At what strain along [010] under uniaxial stress does the density of WMoN2 (Pmm2) come to 12.74 g/cm³, within 0.01 g/cm³? To answer this, we ran calculations with PBEsol in Quantum ESPRESSO 7.5 at a sequence of settings. The calculations could only be carried out at -0.75, 0, +0.75 and +1.5 %, so the answer has to be read from these settings.

A first run at 0 % yielded 12.78 g/cm³.

Since stretching a crystal usually lowers its density, and the value found so far was too high, the search shifted to +1.5 %, where the result was 12.70 g/cm³.

Following a straight line through the previous two results, we expected to meet the target at about +0.75 %. The closest available setting, +0.75 %, gave 12.74 g/cm³.

Since this is within the tolerance, the search was complete.